Problem: at which strain along [001] under uniaxial stress does the uniaxial stress of Si2GeO6 (C222) reach -0.363 GPa, to within 0.080 GPa? We answer this with PET-OMat-S calculations in UPET. Keep in mind that calculations are available only at -1, -0.5, +0.5 and +1 %, so the answer has to be one of these settings.

A first run at -1 % gives -0.767 GPa. So far the result is too low. Recall that more stretching needs more tensile stress. Following that, we try -0.5 % next and obtain -0.374 GPa. This is within the tolerance, so the search stops here.